To find which of 12 crystals of space group Fm-3m has an elastic constant C12 within 6.0 GPa of 155.7 GPa, I calculated the candidates in turn with HSE06, using the unnamed code. For each candidate, the mean nearest-neighbour distance is known from calculations done before:

```
candidate  mean nearest-neighbour distance (Å)
MgMnF6                                  1.8185
Zn2Ni6C                                 2.0038
Ca2AlRuO6                               2.0340
Mg2Sc6N                                 2.4332
SrMnF6                                  1.8760
KBaV2O6                                 2.0760
Ba2TaGaO6                               2.1681
Mg2Sc6O                                 2.4425
NbMo3                                   2.7417
Ba2TiTaO6                               2.1833
TiRh7                                   2.6794
CaSiF6                                  1.7597
```

Earlier results for crystals of space group Fm-3m show that those with a larger mean nearest-neighbour distance mostly have a higher elastic constant C12, so I used that to guide my choice.

The first crystal I calculated was Mg2Sc6O, which gave 46.0 GPa.

Too low. Next I took NbMo3, whose mean nearest-neighbour distance is larger (2.7417 Å), and got 151.4 GPa.

So this is the crystal I was looking for, and I stopped after two runs.